Among 8 crystals of three elements, we want one whose effective hole mass comes to 0.969 mₑ, within 0.040 mₑ. Calculations run one candidate at a time with r2SCAN in Quantum ESPRESSO 7.5. All calculations start from structures relaxed with LDA.

Below is the band gap of each candidate, as found in earlier calculations.

```json
[
  {"candidate": "TiSi4C5 (R3m)", "band gap (eV)": 1.3},
  {"candidate": "Si2CO6 (C2)", "band gap (eV)": 7.1},
  {"candidate": "Mg5ZnO6 (P-3m1)", "band gap (eV)": 4.5},
  {"candidate": "K3ICl2 (P-6m2)", "band gap (eV)": 4.1},
  {"candidate": "LiBS2 (P3m1)", "band gap (eV)": 1.0},
  {"candidate": "Ag3AuS2 (R32)", "band gap (eV)": 1.3},
  {"candidate": "BaHI (P4/nmm)", "band gap (eV)": 3.0},
  {"candidate": "YAlO3 (R-3)", "band gap (eV)": 5.5}
]
```

Past results for crystals of three elements point the way: a larger band gap has mostly come with a larger effective hole mass, and the choice follows from that. The search begins with Si2CO6. Its effective hole mass is 2.774 mₑ. The result is too high, so the next band gap should be smaller. TiSi4C5 has 1.3 eV. It gives 0.692 mₑ. That is too low, so a crystal with a larger band gap is next: BaHI, whose band gap is 3.0 eV. It gives 0.728 mₑ. Below the target. K3ICl2 has a larger band gap, 4.1 eV, and gives 1.056 mₑ. The search stops here without a match. Going by the results so far and the rule that guided the search, the crystal we are after should have a band gap between 3.0 eV and 4.1 eV, but none of the candidates not yet tried falls in that range. The closest result came from K3ICl2, at 1.056 mₑ. This took four runs in total.